# Which of the crystals of space group P-62m that contain arsenic has the formation energy I want?

I had 11 crystals of space group P-62m that contain arsenic and wanted one with a formation energy of −0.236 eV/atom, give or take 0.050 eV/atom. Using r2SCAN in VASP 6.6.1, I calculated the formation energy for one candidate after another.

Before choosing, it helps to look at the volume per atom of the candidates, which earlier calculations have already supplied. The table below gathers them.

| candidate | volume per atom (Å³) |
|---|---|
| Hf3Cu4As2 | 15.3 |
| Mg4AsBr3Cl2 | 26.4 |
| Mg4AsCl5 | 24.8 |
| Ca3Ag3AsP2 | 20.4 |
| MnFeAs | 13.1 |
| Ca3Ag3As2P | 20.9 |
| TaAs | 19.9 |
| Pd2As | 15.7 |
| Mo6As5P | 15.9 |
| Ta6As5P | 17.1 |
| CuRhAs | 14.3 |

To pick the next candidate, I leaned on a pattern seen in earlier results for crystals of space group P-62m that contain arsenic: where the volume per atom is larger, the formation energy is mostly lower.

1. The search opens with Hf3Cu4As2, whose formation energy turns out to be −0.524 eV/atom.
2. The result is below the target, so I picked MnFeAs, whose volume per atom is smaller at 13.1 Å³. It gives −0.228 eV/atom.

That value is what I was looking for, so the search ends with this crystal.